You wanted to know at which biaxial strain in the (111) plane CdTe (zinc blende) has a density of 5.69 g/cm³, to within 0.01 g/cm³. I ran PBEsol in VASP at several settings to find out. The setup allows runs at 0, +1, +2 and +3 %, but not at any other setting.

First I tried 0 % and got 5.82 g/cm³. With the current value too high, and given that stretching a crystal usually lowers its density, the sensible next step was +1 %. It produced 5.76 g/cm³. From a linear estimate through the last two runs, the target should be at about +2.2 %. At +2 %, the nearest available setting, the result was 5.69 g/cm³. That was close enough, so the search ended after three runs.